### Finding the pressure that gives AgBiO2 (P4mm) a chosen lattice parameter a

We want to find the pressure at which AgBiO2 (P4mm) has a lattice parameter a of 3.9983 Å, within 0.0010 Å. To find it, we use calculations with PBEsol, carried out in GPAW 26.7.0. Calculations are available only at the following settings: 0, 1.5, 3, 4.5 and 6 GPa.

Our starting point is 0 GPa, which gives 4.0263 Å.

The value so far is too high. Since pressure usually shortens the lattice parameters, the next setting should lie on the side this indicates, so we try 3 GPa. It gives 4.0119 Å.

A straight line through the last two runs reaches the target at about 5.8 GPa. The nearest available setting is 6 GPa, which gives 3.9981 Å.

The search therefore ends after three runs, since the result is within the tolerance.